## Finding the number of layers that gives GaTe (R3m) the wanted minimum direct gap

We're searching for the number of layers that gives GaTe (R3m) a minimum direct gap of 2.6 eV, plus or minus 0.1 eV, by running HSE06@PBE in GPAW at several settings. The structures weren't relaxed again. They had been relaxed with PBE+D3(BJ) before. We can only run the calculation at a fixed set of settings, namely 1, 2, 3 and 4 layers.

So first we try 3 layers. That gives 1.6 eV. We're below the target, and from one run we can't see which way to go. The next run, at 2 layers, gives 1.9 eV.

Right direction, not far enough. So we continue to 1 layer and get 2.6 eV. This result is within the tolerance, which ends the search.